Which of 11 crystals of space group Amm2 that contain nitrogen has a density of 9.7 g/cm³, within 0.4 g/cm³? Calculations with PET-OMat-S in UPET 0.3.1 are run for one candidate at a time. The table below lists the candidates together with their mean atomic mass, which is already known.

<table>
<tr><th>candidate</th><th>mean atomic mass (u)</th></tr>
<tr><td>VW2N3</td><td>76.77</td></tr>
<tr><td>Zr2HfTi5N4</td><td>54.69</td></tr>
<tr><td>Sr4In2PN</td><td>78.14</td></tr>
<tr><td>Li4P3C2N</td><td>15.87</td></tr>
<tr><td>Nb2CrWN4</td><td>59.71</td></tr>
<tr><td>Ta2SN</td><td>101.99</td></tr>
<tr><td>Sc2ZrHf5N2</td><td>110.16</td></tr>
<tr><td>Al3GaAsN3</td><td>33.45</td></tr>
<tr><td>YScAlN3</td><td>33.81</td></tr>
<tr><td>CrW2CN2</td><td>76.62</td></tr>
<tr><td>Sc6AlIn3N10</td><td>39.06</td></tr>
</table>

For crystals of space group Amm2 that contain nitrogen, those with a higher mean atomic mass have mostly shown a higher density in earlier results. The choice of the next candidate follows this pattern. The search starts with Li4P3C2N, which gives 1.3 g/cm³. Since the result is too low, a candidate with a higher mean atomic mass is chosen. VW2N3 has a mean atomic mass of 76.77 u and gives 13.0 g/cm³. A straight line through the last two results puts the target at a mean atomic mass of about 59.59 u. Of the remaining candidates, Nb2CrWN4 comes nearest, with 59.71 u. It gives 9.7 g/cm³. This crystal is therefore the one sought, and the search ends.